Calculations with HSE06, run in PySCF, are used to find the biaxial strain in the (0001) plane that gives Cd2TeS (P3m1) a band gap of 0.712 eV within 0.004 eV. The structures used were those relaxed previously with PBEsol, a separate method. Calculations are possible at -0.75, 0, +0.75 and +1.5 % and at no other settings.

Starting at -0.75 %, the result is 0.648 eV. The first value, obtained at the extreme setting, falls short of the target. Only one side is left open, and the next run, with 0 %, gives 0.683 eV. The last two runs, joined by a straight line, point to about +0.62 %. At +0.75 %, the nearest setting available, the result is 0.712 eV. The result lies within the tolerance of the target value, so the search is complete after three runs.

For reference, the runs are collected in the following table in the order carried out.

| strain (%) | band gap (eV) |
|---|---|
| -0.75 | 0.648 |
| 0 | 0.683 |
| 0.75 | 0.712 |